# Matching a wanted volume per atom in Ta2Nb3C5 (Immm) by changing the strain along [100] under uniaxial stress

You want to know what strain along [100] under uniaxial stress brings the volume per atom of Ta2Nb3C5 (Immm) to 10.905 Å³, give or take 0.009 Å³. I find out with PBEsol in VASP. Keep in mind that the setup allows -1.5, -0.75, 0, +0.75 and +1.5 % and nothing else.

The first run, at 0 %, gives 10.987 Å³. So far the value comes out too high. I choose -1.5 % next because stretching a crystal usually gives it more volume, and it gives 10.901 Å³. That is within the tolerance, and the search stops here.